To find the pressure that brings the density of TaNiSi2 (I4/mmm) to 9.58 g/cm³ within 0.02 g/cm³, runs with PBEsol in VASP 6.6.1 are made at several settings. Runs could be performed at 0, 2.5, 5 and 7.5 GPa and at no other settings.

To begin with, a run at 0 GPa gives 9.26 g/cm³.
The value so far was too low. Since pressure raises the density, the next run moved to 5 GPa, which gave 9.48 g/cm³.
The last two runs, joined by a straight line, point to about 7.3 GPa. The closest available setting, 7.5 GPa, gives 9.59 g/cm³.
That result is within the tolerance, and no further runs were needed.

For reference, the following table gathers every run described above in the sequence in which it was made.

```
pressure (GPa)  density (g/cm³)
0                          9.26
5                          9.48
7.5                        9.59
```